The pressure at which the lattice parameter a of AuSn (NiAs type) reaches 4.246 Å, within 0.004 Å, is sought by calculations with PBEsol in the unnamed plane-wave code. No settings other than 0, 2, 4 and 6 GPa were considered in the runs.

Starting at 0 GPa, a value of 4.336 Å is obtained. It is known that pressure usually shortens the lattice parameters. As the current value is too high, 4 GPa is run next and gives 4.273 Å. From the last two runs, a straight line suggests about 5.7 GPa. The closest setting available is 6 GPa, which yields 4.246 Å. The target of 4.246 Å is met within the tolerance, and the search is stopped.

The table below gives every run in the order performed.

```
pressure (GPa)	a (Å)
0	4.336
4	4.273
6	4.246
```